The task is to find the share of Zr replaced by Ti at which LiZr (P4/nmm) has a density of 3.223 g/cm³, to within 0.070 g/cm³. The calculations use PBEsol in Quantum ESPRESSO 7.5. Only the settings 0, 25, 50, 75 and 100 % are available for runs.

Starting at 100 % gives 2.516 g/cm³. The first result, taken at an end of the range, was too low. This leaves only one direction open. Running with 50 % gives 3.240 g/cm³. With 3.240 g/cm³ at 50 %, the target of 3.223 g/cm³ is met after two runs. Interpolated between the runs, 3.223 g/cm³ corresponds to about 51.2 %.